The aim was to find the biaxial strain in the (001) plane for which NiCu4PdSn2 (Pmm2) has a density of 9.596 g/cm³, to a tolerance of 0.001 g/cm³. Calculations were carried out with PBEsol in CP2K 2026.2. Runs are available at -3, -2, -1 and 0 % and at no other settings.

The first run was performed at −3 % and gave 9.599 g/cm³. The value obtained so far was too high. Since stretching a crystal usually lowers its density, the next run used −1 %, which gave 9.553 g/cm³.

The target is enclosed by the results at −3 % and −1 %. The intermediate setting −2 % was therefore calculated and returned 9.596 g/cm³. The result is within the tolerance, and no further runs were needed. In total the search took three runs.